We now seek, among 11 films that contain zinc, a crystal with an ionisation energy of 5.92 eV, allowing 0.06 eV. The ionisation energy is obtained with PBE in GPAW 26.7.0 for one candidate after another. Earlier calculations give the band gap of every candidate. These values are collected in the following table.

```
candidate         crystal structure    film  band gap (eV)
Zn3Te2S(010)                     Cm   6.3 Å          1.678
ZnCdTe2(11-20)                  R3m   6.8 Å          1.566
ZnBi(010)                      Pbca   8.1 Å          0.266
ZnCd2S3(100)                  I-4m2   4.1 Å          2.151
MgZnF4(100)                    Cmmm  13.4 Å          4.325
ZnP2(001)                    P2_1/c   3.7 Å          0.880
Na2ZnGeO4(010)                 C2/m   4.5 Å          0.866
Mg2ZnTe2S(11-20)               P3m1   8.7 Å          1.962
ZnSiN2(11-20)                   R3m   6.2 Å          1.409
MgZnCdO3(11-20)                P3m1  10.1 Å          1.058
CaZn2Sb2(11-20)               P-3m1   4.5 Å          1.288
```

The choice is guided by what earlier results show for films that contain zinc: a larger band gap usually comes with a higher ionisation energy.

1. For ZnCdTe2(11-20), the first candidate, the calculation gives an ionisation energy of 5.29 eV.
2. Since the value is too low, the next candidate is Mg2ZnTe2S(11-20), with a larger band gap of 1.962 eV. Its result is 5.73 eV.
3. A straight line through the last two results puts the target at a band gap of about 2.133 eV. Of the remaining candidates, ZnCd2S3(100) comes nearest, at 2.151 eV, and it gives 5.94 eV.

This crystal satisfies the search, which ends here after three runs.